We look for the biaxial strain in the (001) plane that brings the minimum direct gap of Ba2TiSnO6 (P4/mmm) to 2.11 eV, within 0.01 eV, using PBE calculations in VASP. All calculations use structures relaxed earlier with PBEsol. Only the settings -1.2, 0, +1.2 and +2.4 % are available for runs.

First run: -1.2 %, giving 2.14 eV. The value from the first run, taken at an end of the range, is too high. This leaves the settings on one side only, and 0 % comes next, giving 2.11 eV. The result is close enough to 2.11 eV, and the search is complete after two runs.